This section identifies which of 11 crystals that contain tungsten has a formation energy of 0.348 eV/atom, within 0.050 eV/atom. We calculated candidates one by one with PBEsol in CP2K 2026.2. We list below the mean nearest-neighbour distance of each candidate. The values come from earlier calculations.

```
candidate          mean nearest-neighbour distance (Å)
W3N (P6_322)                                     2.081
ScHfW2Mo2 (Imm2)                                 2.808
Zr3CoRuWSi3 (Pm)                                 2.532
TiWN (P4/nmm)                                    2.137
HfTi2WO8 (C2/m)                                  1.965
W2SiGeTe8 (Pmmm)                                 2.695
TiNi3Ru3W (Pmm2)                                 2.589
Cr3WSb4 (P2/m)                                   2.732
Li6WSnS8 (P-42m)                                 2.369
CoW4P (P4/mcc)                                   2.479
NbCr2WN2 (P4/nmm)                                2.047
```

For crystals that contain tungsten, earlier results show that the formation energy is mostly higher where the mean nearest-neighbour distance is larger. The search made use of this.

For NbCr2WN2, the first candidate, the formation energy is -0.650 eV/atom. The value is too low. The next candidate, Li6WSnS8, has a larger mean nearest-neighbour distance of 2.369 Å and gives -0.831 eV/atom. With Li6WSnS8, the value moved away from the target. The mean nearest-neighbour distance is therefore not all that matters, and we continued the search. To raise the result, we chose Cr3WSb4, whose mean nearest-neighbour distance is larger (2.732 Å). This gives 0.347 eV/atom. It is therefore the crystal we were looking for. The search took three runs.